ZrHfS4 (P-3m1): band gap against biaxial strain in the (0001) plane

The workflow varies the biaxial strain in the (0001) plane for ZrHfS4 (P-3m1). It stops when the calculated band gap is within 0.01 eV of 0.65 eV. All runs use LDA in SIESTA. The available settings are limited to 0, +1.5, +3 and +4.5 %.

The search starts at 0 %. The result is 0.43 eV. With +3 %, the second run gives 0.59 eV. It is chosen because the first run, made at the end of the range, gave a value that is too low. Only one side of the range was left to search. The linear estimate through the two latest points is +4.1 %. Rounded to an available setting, this is +4.5 %. The calculation there gives 0.65 eV. This meets the tolerance. The workflow ends the search.